# Searching crystals that contain carbon for a wanted shear modulus

Among 8 crystals that contain carbon, we looked for one with a shear modulus of 194.43 GPa, within 5.00 GPa. The shear modulus was calculated with r2SCAN in VASP, candidate by candidate.

The table shows the volume per atom of the candidates, as found in earlier calculations.

| candidate | volume per atom (Å³) |
|---|---|
| Sc3PbC (Pm-3m) | 18.9 |
| Si2PbC3 (P6_3mc) | 12.8 |
| Si2GeC3 (P6_3mc) | 10.8 |
| Ti6AlSnC2 (Fm-3m) | 14.8 |
| Hf4C3N (Pm-3m) | 12.2 |
| Si3GeC4 (P-43m) | 10.7 |
| AlSiCN (P3m1) | 10.4 |
| Ti3TaC4 (Pm-3m) | 10.4 |

We relied on a trend seen in crystals that contain carbon. Where the volume per atom was larger, the shear modulus was mostly lower. The next candidate was picked on that basis. We started with Ti3TaC4. It gave 205.81 GPa. This was too high. We picked Si3GeC4, with a larger volume per atom of 10.7 Å³. The result was 190.98 GPa. This was the one. It met the target of 194.43 GPa, and the search ended after two runs.